**Dependence of the volume per atom of WS2 (P6_3/mmc) on the biaxial strain in the (0001) plane**

The aim here is to find the biaxial strain in the (0001) plane that gives WS2 (P6_3/mmc) a volume per atom of 17.23 Å³ within 0.06 Å³. All calculations were done with GFN1-xTB in tblite. Only -2, -1, 0, +1 and +2 % can be used as settings.

Starting at -2 %, I obtain 16.51 Å³.
At this point the result was too low. It is known that stretching a crystal usually gives it more volume, so the next run used 0 % and gave 17.07 Å³.
A linear estimate from the last two points gives about +0.6 %, so I chose the nearest available setting, +1 %. This yields 17.36 Å³.
Since the target of 17.23 Å³ lies between the results of the adjacent settings 0 % and +1 %, and neither is within the tolerance, the search stops here without a match. I take +1 % as the closest setting (17.36 Å³). A linear estimate puts the target at about +0.6 %.